Calculations with PBE in VASP were used to find the biaxial strain in the (0001) plane that brought the minimum direct gap of Mg3Zn2O5 (R-3m) to 2.233 eV, within 0.007 eV. The runs were limited to -4.5, -3, -1.5 and 0 %. No other settings were possible.

Run 1 was made at −4.5 % and gave 2.381 eV. The result of the first run, made at an end of the range of settings, was too high. That left only the settings on one side. −3 % was tried next and gave 2.346 eV.

The change went toward the target but did not reach it. A run further on, at −1.5 %, gave 2.296 eV. A linear estimate placed the target at about +0.4 %. The run was made at 0 % instead, as the nearest possible setting, and gave 2.233 eV. This result was close enough to the target of 2.233 eV, within the tolerance, and the search was finished.